At which strain along [0001] under uniaxial stress does the density of BN (wurtzite) reach 3.410 g/cm³, within 0.005 g/cm³? We answer this with PBE+D3(BJ) calculations in the unnamed plane-wave code. For this question, the workflow performs runs at 0, +1, +2 and +3 % and at no intermediate setting.

We start at 0 % and obtain 3.505 g/cm³. The value so far is too high. Since stretching a crystal usually lowers its density, the search moves to +2 %, which gives 3.442 g/cm³. A straight line through the last two runs reaches the target at about +3.0 %. The nearest available setting is +3 %, which gives 3.412 g/cm³. The target of 3.410 g/cm³ is met within the tolerance, so no further run is needed.